We search 11 crystals of space group Immm that contain fluorine for a density of 5.21 g/cm³ within 0.07 g/cm³, running PBEsol in GPAW 26.7.0 on one candidate after another. Each candidate's mean atomic mass is already known and appears below.

```
candidate   mean atomic mass (u)
ZnCd2F6                    44.91
ScCrF5                     27.42
ZnSn2F6                    46.31
CrAlF5                     24.85
ZnCd2Br4F2                 71.98
GaSnF5                     40.49
Ca2ZnF6                    28.84
AlNiF5                     25.81
AlFeF5                     25.40
MgZn3F8                    31.04
CrGaF5                     30.96
```

The choice draws on earlier results for crystals of space group Immm that contain fluorine: where the mean atomic mass is higher, the density is mostly higher as well. The first calculation, for GaSnF5, returns a density of 4.23 g/cm³. To raise the value, we pick a crystal with a higher mean atomic mass, ZnSn2F6 at 46.31 u. It gives 5.18 g/cm³. That value meets the target, which identifies this crystal and ends the search.